## Searching over the biaxial strain in its plane for a wanted mean nearest-neighbour distance of GaInSeS (single layer)

For GaInSeS (single layer), we want to find the biaxial strain in its plane at which the mean nearest-neighbour distance comes to 2.5003 Å, within 0.0010 Å. We answer this with calculations using PBEsol in VASP 6.6.1. To answer this, we work with a short list of settings: -1.5, -0.75, 0, +0.75 and +1.5 %. No other settings can be used for the runs.

The first run, at 0 %, gives 2.4935 Å. At this point the result is too low. Here a basic fact helps us: stretching a crystal usually moves its atoms apart. Following it, we choose +1.5 % for the next run and obtain 2.5082 Å.

The last two runs define a straight line, and that line reaches the target near +0.69 %. The closest setting on offer is +0.75 %. It gives 2.5007 Å. That result lies within the tolerance, and we can stop here. The search took three runs.